**Searching crystals that contain arsenic for a chosen band gap**

The task is to pick from 12 crystals that contain arsenic the one whose band gap is 0.354 eV, to within 0.030 eV. Each candidate in turn is calculated with SCAN, using GPAW 26.7.0. Before these calculations, each structure was relaxed with PBE.

The mean atomic mass is already known for each candidate.

```
candidate            mean atomic mass (u)
BaCd2As2 (P-3m1)                    102.4
GaInAsP (P3m1)                       72.6
Al4Ga2Sb4AsP (P3m1)                  70.0
GaInAs2 (P3m1)                       83.6
In3SbAsP (P3m1)                      95.4
In2SbAs (P-4m2)                     106.6
Ga2InAs2P (P3m1)                     72.5
Ga3AlAs4 (Pm)                        67.0
Al3SbAsP (P3m1)                      51.4
Al4Sb3As (P3m1)                      68.5
Ga3SbAsP (P3m1)                      72.8
CoCuAs4 (P-1)                        70.4
```

In crystals that contain arsenic, a higher mean atomic mass tends to come with a smaller band gap. Earlier results show this, and it steers the next pick.

First comes Ga2InAs2P, with a result of 0.413 eV. The result exceeds the target, so a higher mean atomic mass is needed. Ga3SbAsP has 72.8 u and gives 0.000 eV. The result falls short of the target, so a lower mean atomic mass is needed. GaInAsP has 72.6 u and gives 0.364 eV. This crystal fits. No further candidate is needed.